## A search over the biaxial strain in the (100) plane for a desired strain normal to the plane in NbRu3O8 (Cmmm)

At which biaxial strain in the (100) plane does the strain normal to the plane of NbRu3O8 (Cmmm) come to 1.1 %, within a tolerance of 0.1 %? Calculations with SevenNet-l3i5, carried out in SevenNet 0.13.0, are used to answer this. Runs were possible at -2, -1, +1 and +2 % only, and the discussion below is confined to these settings.

The search begins at +1 %, where the result is −0.7 %.

At −2 %, the calculation gives 1.4 %. This setting was selected because the preceding value was too low and because a crystal that is stretched in a plane usually gets thinner across it.

Since the results at −2 % and +1 % bracket the target, an intermediate setting, −1 %, is chosen next. The result is 0.7 %.

A linear interpolation between the results for −2 % and −1 % suggests that the target of 1.1 % would be reached at approximately −1.6 %. These two settings are neighbours, however, and neither yields a result within the tolerance, so the search ends without a match. The closer of them is −2 %, with 1.4 %.

The runs described above are collected in the table below, in the order in which they were carried out.

```
strain (%)  normal strain (%)
1                        −0.7
−2                        1.4
−1                        0.7
```